At which pressure does the lattice parameter a of SiS2 (I-42d) come to 5.431 Å? The tolerance is 0.020 Å. Runs are done with HSE06 in VASP. The available settings are 0, 1.5, 3 and 6 GPa. No others can be run.

First setting 0 GPa. The value comes out as 5.578 Å. The result is too high. From physics, pressure usually shortens the lattice parameters. That points to 3 GPa as the next setting. 3 GPa gives 5.311 Å.

By a straight line through the last two results, the target lies near 1.7 GPa. 1.5 GPa is the closest setting available. It yields 5.437 Å. The value is within the tolerance. The target was 5.431 Å. Runs made: three runs.

Here are the runs, in the order in which they were done.

\begin{tabular}{lr}
\hline
pressure (GPa) & a (Å) \\
\hline
0 & 5.578 \\
3 & 5.311 \\
1.5 & 5.437 \\
\hline
\end{tabular}